## Target Fermi velocity for Ti2W (I4/mmm): a scan over biaxial strain in the (001) plane

This search looks for the biaxial strain in the (001) plane that brings the Fermi velocity of Ti2W (I4/mmm) to 2.821 ×10⁵ m/s. A deviation of up to 0.008 ×10⁵ m/s is accepted. All runs use PBEsol in GPAW 26.7.0. Runs were possible only at the settings -1.5, -0.75, 0, +0.75 and +1.5 %.

We begin at 0 %. The result is 2.745 ×10⁵ m/s. The result is below the target. With only one point, the direction is unknown. A run at +0.75 % gives 2.648 ×10⁵ m/s.

Fitting a straight line to the last two runs points to about -0.59 %. We take -0.75 % as the nearest option. The result is 2.802 ×10⁵ m/s. The direction was right, but the step was too small. A run at -1.5 % goes further and yields 2.844 ×10⁵ m/s. The target of 2.821 ×10⁵ m/s is not reached within the tolerance by any available setting. It lies between the results of the neighbouring settings -1.5 % and -0.75 %. The nearer result is 2.802 ×10⁵ m/s, obtained with -0.75 %. A linear estimate places the target at about -1.09 %.